Share of Zr replaced by Al as a control on the density of Zr (fcc)

We ask at which share of Zr replaced by Al the density of Zr (fcc) reaches 4.68 g/cm³, within 0.20 g/cm³, and answer with PBE calculations in Quantum ESPRESSO 7.5. Runs are available at 0, 25, 50, 75 and 100 % and at no other setting, so the answer must be one of these.

We start with 50 % and obtain 5.09 g/cm³. The value lies above the target. A single run gives no direction, so we add a second run at 100 %, which gives 2.72 g/cm³.

The target lies between the results at 50 % and 100 %, so we run next at 75 %, between the two. It gives 4.14 g/cm³. We find no setting within the tolerance. The results for 50 % and 75 % enclose the target, 4.68 g/cm³, and 50 % lies closest at 5.09 g/cm³. Drawing a straight line between the two, we estimate the target at about 61 %.